Target: a density of 6.97 g/cm³ for InN (wurtzite), within 0.01 g/cm³, to be reached by adjusting the pressure. Runs use PET-OMAD-S in UPET 0.3.1. Calculations are available at 0, 1.5, 3 and 6 GPa and at no other settings.

Starting at 0 GPa: 6.89 g/cm³. Next run: 3 GPa, chosen because the value is too low and pressure raises the density. It gives 7.04 g/cm³. A linear estimate from the last two runs points to about 1.6 GPa. The closest available setting, 1.5 GPa, gives 6.97 g/cm³. This is within the tolerance, so the search ends.